This page records a search for the strain along [001] under uniaxial stress that brings the minimum direct gap of NaMgAs (P4/nmm) to 2.685 eV (tolerance 0.007 eV), using GLLB-SC in GPAW 26.7.0. I used structures that had already been relaxed with PBE. Runs are possible at -1.5, -0.75, 0, +0.75 and +1.5 % and at no other settings.

First run: 0 %, result 2.610 eV.

Since the result is too low and I could not yet tell which way to move, I tried -1.5 %: 2.681 eV.

That is within the tolerance, so the search ends here.